# Searching over biaxial strain in the (010) plane for a target mean nearest-neighbour distance in Nb2O5 (C2/m)

Here we search for one setting. What biaxial strain in the (010) plane brings the mean nearest-neighbour distance of Nb2O5 (C2/m) to 1.8806 Å? We accept any result within 0.0005 Å. The runs use MACE 0.3.16 with MACE-MPA-0+D3(BJ). Keep in mind that we cannot pick any setting we like. Runs exist for -2, -1, 0, +1 and +2 % and nothing else.

First try: -1 %. This gives 1.8828 Å.

That is too high. One run does not tell us which way to go. So we make a second run, at 0 %. It gives 1.8803 Å.

That is within the tolerance, so the search ends.

We can go one step further on paper. Interpolating between runs, 1.8806 Å exactly would come at about -0.12 %.